# Screening of molybdenum vacancies for a target defect formation energy

The task is to find which of 14 molybdenum vacancies has a defect formation energy of 5.810 eV, within 0.100 eV. Single-candidate runs with PBE+D3(BJ) in VASP are used. The candidates and their outward shift of the neighbours, taken from earlier calculations:

```
candidate   crystal structure                                                defect  mean outward shift of neighbours (Å)
WMoSe2S2                 P3m1   Mo vacancy (next to 3 S and 3 Se), cell of 35 atoms                                   0.0
TiMo3Te4S4               P3m1   Mo vacancy (next to 3 S and 3 Te), cell of 35 atoms                                   0.0
TiWMo2Se8               P-6m2                          Mo vacancy, cell of 35 atoms                                   0.0
Mo2Se3S                  P3m1           Mo vacancy (next to 6 Se), cell of 23 atoms                                  -0.1
WMoTe2S2                 P3m1            Mo vacancy (next to 6 S), cell of 35 atoms                                   0.2
Mo4Se7S                    Cm            Mo vacancy (site 3 of 4), cell of 23 atoms                                   0.0
WMoSeS3                  P3m1            Mo vacancy (next to 6 S), cell of 35 atoms                                   0.1
Mo2TeSeS2                P3m1   Mo vacancy (next to 3 S and 3 Te), cell of 23 atoms                                  -0.1
WMoSe4                   Pmma                          Mo vacancy, cell of 23 atoms                                  -0.1
WMo3Se2S6                P3m1            Mo vacancy (site 1 of 3), cell of 35 atoms                                   0.1
TiMoSe4                 P-6m2                          Mo vacancy, cell of 23 atoms                                   0.0
Mo4Se3S5                 P3m1            Mo vacancy (site 2 of 4), cell of 35 atoms                                  -0.1
Mo2TeSe3                 P3m1  Mo vacancy (next to 3 Se and 3 Te), cell of 23 atoms                                  -0.1
TaMoTeS3                 P3m1                          Mo vacancy, cell of 23 atoms                                   0.0
```

For molybdenum vacancies, earlier results indicate that the defect formation energy is mostly higher when the outward shift of the neighbours is larger. This is used to select candidates.

Starting with the Mo vacancy in Mo2TeSeS2 gives 3.939 eV. The value is below the target. The next candidate, the Mo vacancy in WMoSeS3, has a larger outward shift of the neighbours (0.1 Å) and gives 6.902 eV. Too high. Moving to a smaller outward shift of the neighbours, the Mo vacancy in WMoSe2S2 (0.0 Å) is calculated next and gives 5.753 eV. With a deviation from 5.810 eV inside the tolerance, this crystal is the one sought.